A mean nearest-neighbour distance of 2.42 Å, to within 0.03 Å, is sought among 12 crystals of space group Cm. Each candidate in turn is calculated with LDA in CP2K. The table below gives the known mean atomic mass of each candidate.

| candidate | mean atomic mass (u) |
|---|---|
| Mg3GeO4 | 26.19 |
| Hg4Pb4SeS7 | 120.91 |
| Ti2As3P2Br3 | 62.22 |
| Al3Ga2As2P3 | 46.32 |
| BiSbSe3 | 113.53 |
| Si2Sn | 58.29 |
| PbGeO3 | 65.57 |
| Si10GeC | 30.46 |
| YScIn2N4 | 52.44 |
| AlInO3 | 37.96 |
| SiGe2Sn | 73.01 |
| Si7Sn | 39.41 |

Earlier results for crystals of space group Cm show that those with a higher mean atomic mass mostly have a larger mean nearest-neighbour distance. This trend, which holds for crystals of space group Cm, guides the choice of candidates. The first calculation, for Hg4Pb4SeS7, yields 2.59 Å. The result is above the target, which points to a crystal with a lower mean atomic mass. BiSbSe3, whose mean atomic mass is 113.53 u, gives 2.70 Å. This goes against the rule of thumb: BiSbSe3 lies further from the target, showing that mean atomic mass is not the whole story. The search goes on. Since the result exceeds the target, SiGe2Sn is chosen next for its lower mean atomic mass of 73.01 u. Its value is 2.44 Å. This is the crystal sought, as its value is close enough to 2.42 Å.